The aim is to find which of 14 crystals that contain silver has an elastic constant C11 of 30 GPa, within 7 GPa. The elastic constant C11 is calculated for one candidate at a time with PET-OMat-S in UPET. The candidates and their volumes per atom, taken from earlier calculations, are as follows.

| candidate | structure | volume per atom (Å³) |
|---|---|---|
| Cu4AgS4 | P-3m1 | 17.2 |
| AgRu3 | Cu3Au type | 14.6 |
| InNiCuAg | F-43m | 15.4 |
| Li2AgBi | Heusler | 19.2 |
| Cu5AgSn6 | R-3 | 20.3 |
| TiAlAg2 | P4/mmm | 16.9 |
| InCu2Ag3 | P-6m2 | 17.0 |
| Al2NiAg | R3m | 15.0 |
| YAl3Ag2 | P6/mmm | 19.3 |
| Cu4Ag3Pt | R3m | 14.6 |
| AgI | zinc blende | 36.4 |
| Li2Ag | P6/mmm | 16.3 |
| TiAgPt2 | P-6m2 | 16.2 |
| ZrAg5 | F-43m | 18.8 |

For crystals that contain silver, a larger volume per atom has in earlier results usually been accompanied by a lower elastic constant C11. The next candidate was selected accordingly.

Cu5AgSn6 is calculated first and gives 92 GPa. This result is too high, so a crystal with a larger volume per atom is taken next: AgI, with 36.4 Å³. It gives 30 GPa. As the result lies within the tolerance, the search ended with this crystal.